For AlGa2N3 (Cm), we search for the biaxial strain in the (100) plane that gives a mean nearest-neighbour distance of 1.9448 Å within 0.0020 Å. The runs use MACE-MPA-0 in MACE. Calculations are available only at 0, +1.5, +3 and +4.5 %.

At 0 %, the result is 1.9301 Å. The current result is too low. It is known that stretching a crystal usually moves its atoms apart. The search therefore moves to +3 %, which gives 1.9497 Å. The results at 0 % and +3 % lie on either side of the target. A run at +1.5 % gives 1.9402 Å. Results for +1.5 % and +3 % enclose the target of 1.9448 Å. These settings are neighbours, and both miss the tolerance. The best result is 1.9402 Å, for +1.5 %. Interpolating linearly gives an estimate of about +2.2 %.